Among 13 crystals of space group I4/mmm, which one has a minimum direct gap of 2.651 eV? The tolerance is 0.200 eV. Candidates are calculated one after another with PBE in Quantum ESPRESSO 7.5. The formation energy of each candidate is known from earlier calculations. The values are listed below.

| candidate | formation energy (eV/atom) |
|---|---|
| Na4BrCl3 | -1.79 |
| Li4AgBr5 | -1.37 |
| Sc2AlN3 | -1.57 |
| Cd2SnF6 | -2.18 |
| Sr4Sb2O | -1.59 |
| K5Br4Cl | -1.87 |
| YSc2AlN4 | -1.53 |
| Li4AgCl5 | -1.55 |
| Sr3Zr2O7 | -3.18 |
| SrPb2F6 | -2.75 |
| Li4AgI5 | -1.09 |
| BaC2 | -0.01 |
| Sc5In2N7 | -1.25 |

For crystals of space group I4/mmm, earlier results link the formation energy and the minimum direct gap. Where the formation energy is higher, the minimum direct gap is mostly smaller. This guides the selection.

The search begins with Li4AgCl5, which gives a minimum direct gap of 3.811 eV. Too high, so we move to a higher formation energy. The candidate is Li4AgI5, at -1.09 eV/atom. The calculation yields 2.693 eV. This crystal meets the requirement. The search ends after two runs.